**How the biaxial strain in the (001) plane controls the density of SrTe (rock salt)**

We want to know the biaxial strain in the (001) plane for which the density of SrTe (rock salt) comes to 4.851 g/cm³ within 0.010 g/cm³. Calculations with MACE-MPA-0, carried out in MACE, will tell us. The calculations in this exercise can only be run at the following settings: -1.6, -0.8, 0, +0.8 and +1.6 %.

The first calculation, at 0 %, yields 4.719 g/cm³.
Our current result is too low, and we know that stretching a crystal usually lowers its density. This tells us which side of the range to search, and the next run, with −1.6 %, gives 4.849 g/cm³.
That is close enough to the target of 4.851 g/cm³, and the search stops after two runs.